For Ga2PN (R3m), the pressure is varied until the mean nearest-neighbour distance lies within 0.0030 Å of 2.0732 Å. The mean nearest-neighbour distance at each setting is calculated with PBE in VASP. Runs are available only at 0, 3, 6, 9 and 12 GPa.

Run 1 at 0 GPa: 2.0891 Å. The result so far is too high. Since pressure usually brings the atoms closer together, the next run uses 3 GPa, which gives 2.0728 Å. This meets the target of 2.0732 Å within the allowed deviation. No further runs are needed.